# A search among crystals of three elements for a given extinction coefficient at 589 nm

We look among 11 crystals of three elements for one with an extinction coefficient at 589 nm of 1.466, within 0.090. The extinction coefficient at 589 nm is calculated for one candidate at a time, with r2SCAN+D3(BJ) in VASP. For each candidate, the band gap is known from earlier calculations. The values are as follows.

| candidate | structure | band gap (eV) |
|---|---|---|
| CdCN2 | R-3m | 2.8 |
| Hg4Se3S | P-1 | 1.3 |
| SiSbS3 | R-3 | 1.1 |
| Hg4Se3S | Pm | 1.2 |
| Hg4Se3S | Cm | 1.3 |
| ZnCN2 | R-3m | 2.5 |
| SiSbTe3 | R-3 | 0.7 |
| ScNbF8 | Amm2 | 4.6 |
| Al7InAs8 | P-3m1 | 0.0 |
| AgAuS2 | C2/m | 0.0 |
| NbInF8 | Amm2 | 4.7 |

In earlier results for crystals of three elements, a lower extinction coefficient at 589 nm mostly comes with a larger band gap. Candidates are chosen with this in mind.

A first calculation, for SiSbTe3, gives 1.865. Since the value is too high, we try Hg4Se3S (P-1). Its band gap of 1.3 eV is larger. The result is 0.183. A linear estimate from the last two results points to a band gap near 0.8 eV. The closest remaining candidate is SiSbS3 (1.1 eV). Its result is 0.450. The search ended without a match. The results so far and the search rule place the wanted band gap between 0.7 eV and 1.1 eV. No untried candidate falls in that range. The closest result was that of SiSbTe3, at 1.865.